The question is which pressure brings the volume per atom of NiPtSiGe (Pm) to 13.9 Å³, within 0.1 Å³. Calculations with WC in SIESTA 5.4.2 answer it. The set of possible settings is limited to 0, 5, 10 and 15 GPa.

The first run, at 0 GPa, gives 14.3 Å³.

So far the result is too high. Since pressure lowers the volume per atom, the next setting is 10 GPa. It gave 13.5 Å³.

A straight line through the last two runs reaches the target near 5.0 GPa. The nearest available setting is 5 GPa. It gives 13.9 Å³.

This is close enough to 13.9 Å³. The search is complete.

The table lists every run described above, in the order made.

| pressure (GPa) | volume per atom (Å³) |
|---|---|
| 0 | 14.3 |
| 10 | 13.5 |
| 5 | 13.9 |